# Finding the strain along [001] under uniaxial stress that gives Al3Ga2In2P7 (I-4m2) the wanted minimum direct gap

The aim here is to find the strain along [001] under uniaxial stress at which Al3Ga2In2P7 (I-4m2) has a minimum direct gap of 1.344 eV, within 0.007 eV. The calculations use LDA in CP2K. Before these calculations, all structures had been relaxed with PBEsol. Keep in mind that results exist only at -3, -2, -1 and 0 %.

Starting at 0 %, we get 1.475 eV.

An extreme setting was tried first. The value there is too high. Only one direction is left open. Setting -1 % is run next. It yields 1.445 eV.

Since the last step helped but not enough, we push on to -2 %, which gives 1.401 eV.

A straight line through the last two runs reaches the target at about -3.3 %. The nearest available setting is -3 %, which gives 1.342 eV.

It is within the tolerance, so the search is done after four runs.